### Dependence of the volume per atom of YSc2AlN4 (C2/m) on biaxial strain in the (010) plane

The question is at which biaxial strain in the (010) plane the volume per atom of YSc2AlN4 (C2/m) reaches 11.756 Å³, within 0.030 Å³. Calculations with r2SCAN in VASP answer it. Calculations are available only at -1, 0, +1 and +2 %, so the answer must be chosen from these settings.

At 0 %, the starting point, the result is 11.590 Å³.

It is known that stretching a crystal usually gives it more volume. The present value is too low, so the search moves to +1 % and obtains 11.768 Å³. The result is within the tolerance, which ends the search after two runs.